## A search among point defects in crystals that contain bromine for a given gap between filled and empty levels

We look among 10 point defects in crystals that contain bromine for one with a gap between filled and empty levels of 0.087 eV, within 0.010 eV. The gap between filled and empty levels is calculated for one candidate at a time, with PBEsol in the unnamed code. Earlier calculations give the change in volume per atom of each candidate:

\begin{tabular}{lrrr}
\hline
candidate & crystal structure & defect & change in volume (\%) \\
\hline
Cs2PtIBr3 & Amm2 & Se-doped, cell of 28 atoms & -0.415 \\
Cs2SeBr6 & Fm-3m & Ca-doped, cell of 36 atoms & -2.158 \\
GaAgBrN & R3m & Si-doped, cell of 28 atoms & -0.433 \\
Rb2IBrO6 & R3m & 16.7\% N & 1.918 \\
AlAuAsBr & Cc & Si-doped, cell of 32 atoms & 0.095 \\
K2Na3Br5 & I4/mmm & Rb-doped, cell of 50 atoms & 0.784 \\
K4Br3Cl & Im-3m & S-doped, cell of 32 atoms & -0.687 \\
CdSbS2Br & C2/m & 25\% Se & -0.871 \\
Ag2IBrO8 & I-4 & 12.5\% Cd & -0.742 \\
YCd2BiBr2O4 & Pm & 25\% S & -2.726 \\
\hline
\end{tabular}

Earlier results for point defects in crystals that contain bromine show that a larger change in volume per atom mostly goes with a larger gap between filled and empty levels. This guides the choice. We start with CdSbS2Br with 25% Se. It gives 0.000 eV. Since this is too low, a crystal with a larger change in volume per atom is taken next: S-doped K4Br3Cl, with a change in volume per atom of -0.687 %, which gives 0.000 eV. Since the value is too low, we try Se-doped Cs2PtIBr3. Its change in volume per atom of -0.415 % is larger. The result is 0.090 eV. This crystal matches the target of 0.087 eV. No further candidates are needed.